Screening crystals that contain aluminium for a specified band gap

Among 12 crystals that contain aluminium, we seek a band gap of 4.394 eV, allowing a deviation of 0.200 eV. Calculations with TPSS in Quantum ESPRESSO proceed one candidate at a time. A relaxation with PBEsol precedes these calculations and fixes the crystal structures.

The following table lists the mean atomic mass of each candidate, which is known beforehand.

```
candidate   structure  mean atomic mass (u)
Al2O3             R3m                  20.4
AlRu        CsCl type                  64.0
AlN          wurtzite                  20.5
AlCu2Ag          P3m1                  65.5
AlRh        CsCl type                  64.9
CsAlO2          Fd-3m                  48.0
Al4Co2NiIr     P4/mmm                  59.6
BaAlPO3F2       P-62c                  35.2
YScAl2O6       P4/mmm                  28.4
Ti3AlN          Pm-3m                  36.9
CsAlS2          Fd-3m                  56.0
Al2O3             R-3                  20.4
```

The choice of the next candidate follows a trend seen in earlier results for crystals that contain aluminium: a higher mean atomic mass mostly comes with a smaller band gap.

The first candidate is AlRh, and its band gap comes out as 0.000 eV. The value lies below the target. We therefore choose YScAl2O6, with a lower mean atomic mass of 28.4 u, and obtain 2.018 eV. Since the result falls short of the target, the next candidate has a lower mean atomic mass. We take Al2O3 (R3m) (20.4 u) and find 4.409 eV. Here the result agrees with the target of 4.394 eV, which identifies this crystal as the one sought.